Target density for Ti5Ga4 (P6_3/mcm): search over biaxial strain in the (0001) plane

The biaxial strain in the (0001) plane is sought at which Ti5Ga4 (P6_3/mcm) has a density of 6.190 g/cm³, to within 0.010 g/cm³. The density is calculated with PET-MAD-S 1.6 using UPET 0.3.1. Runs can be performed at -2.4, -1.6, -0.8 and 0 %, and at no other setting.

Starting at 0 %, the calculation returns 6.028 g/cm³. It is known that stretching a crystal usually lowers its density. As the value was too low, the search moved to −1.6 %, and the result was 6.186 g/cm³. The deviation from the target is within the tolerance. The search therefore ends.